At which pressure does the change in volume per atom of NaCNO (R3m) reach −18.54 %, within 0.60 %? We answer this with r2SCAN calculations in VASP 6.6.1. Calculations exist for 2.5, 5, 7.5 and 10 GPa and for no other settings.

At 2.5 GPa, the first run gives −7.17 %. The first run used an end setting and gave a value that was too high. Only settings on one side remain. The next is 5 GPa, which gives −12.13 %. From the last two runs, a straight line hits the target at roughly 8.2 GPa. At 7.5 GPa, the closest setting, the result is −15.81 %. A straight line through the last two points gives about 9.4 GPa. The nearest available setting is 10 GPa. It yields −18.89 %. The result meets the tolerance. We stop here.